Search over thickness of a film with (11-20) faces for a target minimum direct gap in AlBN2 (P3m1)

At what thickness of a film with (11-20) faces does the minimum direct gap of AlBN2 (P3m1) come to 3.46 eV, within 0.03 eV? To answer this, we ran calculations with HSE06 in VASP 6.6.1 at a sequence of settings. All calculations start from structures that had previously been relaxed with PBEsol. The set of settings we were able to run comprises 4.3, 5.7, 7.1 and 8.6 Å and nothing else.

The first run, at 8.6 Å, gave 3.80 eV.
After the first run, made at an extreme of the range, came out too high, the direction of the search was fixed, and the following run at 5.7 Å produced 3.44 eV.
The run at 5.7 Å gave 3.44 eV, which satisfies the target of 3.46 eV. In total the search took two runs.